### Finding the biaxial strain in the (0001) plane at which Ga7InSe7S (P3m1) reaches a chosen band gap

In this exercise we ask at which biaxial strain in the (0001) plane the band gap of Ga7InSe7S (P3m1) reaches 0.63 eV, within 0.03 eV. We answer the question with PBEsol+D3(BJ) calculations in SIESTA. The structures entering these calculations come from an earlier relaxation with r2SCAN+D3(BJ). Only 0, +1, +2 and +3 % are available as settings for the runs, and any answer must be chosen from among them.

Our first run is at +3 %, and it comes out at 0.27 eV.
Run one took an extreme setting and fell short. Settings on one side are all that is left. Trying +1 % gives 0.65 eV.
This meets the target of 0.63 eV within the tolerance, and the search is complete.